At which biaxial strain in the (110) plane does the density of La4Rh3 (I-43d) come to 7.76 g/cm³, within 0.01 g/cm³? This is answered by MACE-MPA-0 calculations carried out in MACE. Only 0, +0.5, +1 and +1.5 % are supported as settings for new runs.

A first run is made at 0 %, giving 7.86 g/cm³. It is known that stretching a crystal usually lowers its density. With the current value too high, +0.5 % was therefore chosen next, and 7.83 g/cm³ was obtained. A straight line through the last two runs reaches the target at about +1.67 %. The nearest available setting is +1.5 %, which gives 7.76 g/cm³. The target of 7.76 g/cm³ is thus met within the tolerance, and the search is concluded after three runs.